This brief seeks the biaxial strain in the (010) plane that brings the minimum direct gap of ZrTi3O8 (C222) to 3.308 eV within 0.010 eV, using HSE03 in the unnamed plane-wave code. Before the calculations, the structures were relaxed using PBE. The available settings are limited to 0, +0.8, +1.6 and +2.4 %.

The search starts at 0 %, which gives 3.491 eV. The first run used a setting at one end of the available range, and its value was too high. Only settings on one side therefore remain, and the next is +1.6 %, which gives 3.341 eV. The direction is right, the step too small. A run further on, at +2.4 %, yields 3.276 eV. The search ends without a match. The target of 3.308 eV falls between the results for neighbouring settings +1.6 % and +2.4 %, yet both miss the tolerance. +2.4 % comes closest, with 3.276 eV, and linear interpolation puts the target near +2.01 %.

Table of runs, in order of execution:

| strain (%) | minimum direct gap (eV) |
|---|---|
| 0 | 3.491 |
| 1.6 | 3.341 |
| 2.4 | 3.276 |